Calculations with PBE in VASP are used to find the pressure at which the maximum atomic spin moment of MnNi6Pt (P4/mmm) comes to 2.979 μB, to within 0.020 μB. Calculations are available only at 0, 5, 10 and 20 GPa.

A first calculation at 5 GPa yields 3.227 μB.

This is above the target. As a single run does not show which direction to take, a second run is made at 20 GPa. It gives 2.986 μB.

This lies within the tolerance, and no further runs are required.